At which pressure does the lattice parameter c of MoSnTe2S2 (P-6m2) reach 12.0292 Å, within 0.0400 Å? rev-vdW-DF2 calculations in VASP answer this. Calculations are available only at 0, 1.5, 3, 4.5 and 6 GPa.

At 0 GPa, the first run yields 12.7535 Å. So far the result is too high. Because pressure usually shortens the lattice parameters, the search moves to 3 GPa. The result there is 12.2774 Å. The linear estimate from the last two runs is about 4.6 GPa. The closest setting available is 4.5 GPa, which gives 12.1425 Å. Drawing a straight line through the last two points puts the target near 5.8 GPa. At 6 GPa, the nearest available setting, the value is 12.0407 Å. The value falls within the tolerance, and no further runs are needed.